## How the biaxial strain in the (010) plane can be chosen to give In2Cd3SnO8 (Cm) a set volume per atom

Using SevenNet-l3i5+D3(BJ) in SevenNet 0.13.0, we search for the biaxial strain in the (010) plane at which the volume per atom of In2Cd3SnO8 (Cm) equals 14.664 Å³ to within 0.010 Å³. Here the choice is limited: a run can be performed at -0.8, 0, +0.8 and +1.6 %, and at no other setting.

The search opens with a run at −0.8 %, which gives 14.475 Å³. To correct a value that is too low, we use the fact that stretching a crystal usually gives it more volume. It points to 0 % as the next setting, for which we find 14.562 Å³. Fitting a straight line to the last two points, we expect the target at about +0.94 %, so the next run is at +0.8 %, the nearest available setting. It yields 14.657 Å³. Since this is within the tolerance of the target, the search ends at this point.